# Dependence of the volume per atom of Pt4Te3Se4S (Cm) on biaxial strain in the (001) plane

Calculations with r2SCAN+D3(BJ) in VASP 6.6.1 are used to identify the biaxial strain in the (001) plane that brings the volume per atom of Pt4Te3Se4S (Cm) to 23.1 Å³, within 0.1 Å³. The set of permitted settings comprises 0, +1.2, +2.4 and +3.6 % and nothing beyond these.

The search begins at 0 %, where the result is 22.2 Å³. It is known that stretching a crystal usually gives it more volume. As the value at this stage is too low, the search proceeds to +1.2 %, which gives 22.6 Å³.

A straight line through the last two runs reaches the target at about +2.7 %. The nearest available setting is +2.4 %, which gives 23.1 Å³. The target is thereby reached within the tolerance, and the search closes after three runs.